The goal is to find the pressure at which the lattice parameter a for CdZnS2 (P-4m2) comes to 3.873 Å, within 0.004 Å. I ran PET-OMAD-S calculations in UPET at several settings. We can only run at 0, 1.5, 3 and 4.5 GPa, which means the closest match among those is the best we can report.

At 0 GPa, the first calculation comes out at 3.931 Å.

As the value is too high and pressure usually shortens the lattice parameters, the search shifts to 1.5 GPa. That run gave 3.901 Å.

The linear estimate from the last two runs is about 2.9 GPa. I used the nearest available setting, 3 GPa, and got 3.873 Å.

That's within the tolerance, so the search is done.